**Finding the biaxial strain in its plane that gives PtSnSe4 (single layer) a set mean nearest-neighbour distance**

Target: a mean nearest-neighbour distance of 2.5885 Å for PtSnSe4 (single layer), within 0.0020 Å. Calculations with PBE in VASP 6.6.1 search over biaxial strain in its plane. Only the settings -3, -1.5, 0, +1.5 and +3 % are available for runs.

A first calculation at 0 % yields 2.5706 Å. So far the result is too low, and stretching a crystal usually moves its atoms apart. The search therefore moves to +3 %: 2.5932 Å.

The results at 0 % and +3 % bracket the target. At +1.5 %, between them, the result is 2.5816 Å. The target of 2.5885 Å lies between the results for +1.5 % and +3 %, the two neighbouring settings, and is matched by neither within tolerance, so no setting is found. +3 % is closest, with 2.5932 Å. A linear estimate between them gives about +2.4 %.

The runs above, in sequence:

```
strain (%)	mean nearest-neighbour distance (Å)
0	2.5706
3	2.5932
1.5	2.5816
```